The task is to find a crystal among 10 films that contain sulfur whose ionisation energy is 5.989 eV. A deviation of 0.060 eV is allowed. We calculate one candidate after another with HSE06@PBE in GPAW. Before these calculations, all structures were relaxed with LDA.

We start from known values. The table shows the band gap of each candidate, taken from earlier calculations.

```
candidate        crystal structure    film  band gap (eV)
MgHgS2(11-20)                  R3m   4.1 Å           3.65
K2PtS2(010)                   Immm  10.3 Å           1.31
Ag3AuS2(0001)                  R32   8.2 Å           1.96
Zr2TeSO2(100)                 P2_1  17.4 Å           2.11
LiAgS(100)                    Cmcm   4.5 Å           3.40
Na2S(110)             antifluorite  20.3 Å           3.37
ZrSO(001)                    P2_13   5.6 Å           3.49
Pb3TeSeS(11-20)               P3m1   4.3 Å           1.98
NaAg2SbS4(100)               I-42m   6.1 Å           2.43
IrSbS(100)                  Pmn2_1   3.8 Å           0.79
```

We know something about films that contain sulfur from earlier results. Their band gap and ionisation energy mostly rise together. So a candidate with a larger band gap likely has a higher ionisation energy. Zr2TeSO2(100) is calculated first. Its ionisation energy is 5.765 eV. The result is below the target. The next candidate should have a larger band gap. We take NaAg2SbS4(100), whose band gap is 2.43 eV. It gives 5.958 eV. The value agrees with 5.989 eV within the tolerance. So this crystal is the one we wanted.